# Crystals that contain gallium: matching a target minimum direct gap

Among 9 crystals that contain gallium, one with a minimum direct gap of 1.48 eV is sought. The tolerance is 0.05 eV. Candidates are calculated one after the other with PBEsol in VASP 6.6.1.

Earlier calculations give the mean nearest-neighbour distance of each candidate. The table lists them.

\begin{tabular}{lrr}
\hline
candidate & structure & mean nearest-neighbour distance (Å) \\
\hline
AlGaSbP & Pmm2 & 2.4628 \\
Ga3As2P & P6\_3mc & 2.4014 \\
Sc3AlGaN5 & I4mm & 2.1286 \\
AlGa2SbAs2 & I-4m2 & 2.5013 \\
YGaN2 & P-4m2 & 2.0641 \\
ScGa2Cu3O6 & C2/m & 1.8847 \\
Ga4InN5 & Immm & 2.0986 \\
Al3Ga2In3N8 & Pm & 1.9409 \\
Al3GaSb2As2 & Pmm2 & 2.5271 \\
\hline
\end{tabular}

The candidates are crystals that contain gallium. For such crystals that contain gallium, earlier results link a larger mean nearest-neighbour distance with a smaller minimum direct gap in most cases. The choice relies on this link. AlGa2SbAs2 is calculated first. Its minimum direct gap is 0.26 eV. The result is too low. Next comes ScGa2Cu3O6, with a smaller mean nearest-neighbour distance of 1.8847 Å. Its value is 1.46 eV. It matches the target of 1.48 eV. The search stops after two runs.